# Effect of thickness of a film with (0001) faces on the mean nearest-neighbour distance of Ni (hcp)

The thickness of a film with (0001) faces is varied until the calculated mean nearest-neighbour distance of Ni (hcp) comes within 0.001 Å of 2.472 Å. All runs use PBE in VASP 6.6.1. The admissible settings for a run are limited to 4.1, 8.2, 12.3 and 16.3 Å.

The search begins at 16.3 Å, where the result is 2.476 Å.

At the limit of the range the value obtained was higher than required. The search therefore moves inward to 8.2 Å, for which the calculation gives 2.472 Å.

This satisfies the tolerance. In total the search comprised two runs.